The aim is to find the biaxial strain in the (001) plane at which ScAl2 (cubic Laves) has a mean nearest-neighbour distance of 2.840 Å to within 0.001 Å, using WC in SIESTA. Only 0, +1.5, +3 and +4.5 % can be used as settings for the runs.

We started at 0 %, which gives 2.819 Å. So far the result is too low, and stretching a crystal usually moves its atoms apart. That points to +3 %, which gives 2.832 Å. Drawing a straight line through the last two results suggests about +4.8 %. The nearest setting we can use is +4.5 %, giving 2.840 Å. That meets the tolerance, and the search finishes after three runs.